**Which of the crystals of space group R-3m reaches a target effective hole mass**

To identify which of 14 crystals of space group R-3m has an effective hole mass of 1.3 mₑ within 0.1 mₑ, we calculate the candidates one at a time with r2SCAN in GPAW 26.7.0. The following table gives the minimum direct gap of each candidate as obtained in earlier calculations.

```
candidate  minimum direct gap (eV)
ZnSiN2                        3.43
CsPt2Se3                      1.24
NaScO2                        5.27
K2LiLuCl6                     5.74
Cs2O                          1.86
K2SrC2O6                      4.50
NaSbN2                        2.65
NaTaN2                        2.22
NaGaSe2                       1.29
CsBiF4                        5.14
SrAs2C                        1.03
InAg7O4                       0.89
ZrHfO4                        4.15
Ba2ZnB2O6                     4.44
```

The choice follows a trend from earlier results for crystals of space group R-3m: those with a larger minimum direct gap mostly show a larger effective hole mass.

For K2SrC2O6, the first candidate, we obtain an effective hole mass of 2.6 mₑ. Being above the target, this points to a crystal with a smaller minimum direct gap, and CsPt2Se3, at 1.24 eV, yields 1.3 mₑ. This crystal meets the requirement, and no further candidates need checking.